## Finding the right pressure for a chosen density in CO2 (Cmce)

At which pressure does the density of CO2 (Cmce) reach 2.05 g/cm³, to within 0.03 g/cm³? Calculations with HSE06+D3 in VASP 6.6.1 can answer that. The search is confined to 0, 2, 4 and 6 GPa, as these are the only settings at which runs can be made.

The first run, at 0 GPa, gives 1.61 g/cm³. The result so far is too low, and physics points the way: pressure raises the density. Moving accordingly to 4 GPa gives 2.06 g/cm³. Close enough: the search is complete. Strictly, interpolation between the runs suggests 2.05 g/cm³ is hit at about 3.91 GPa.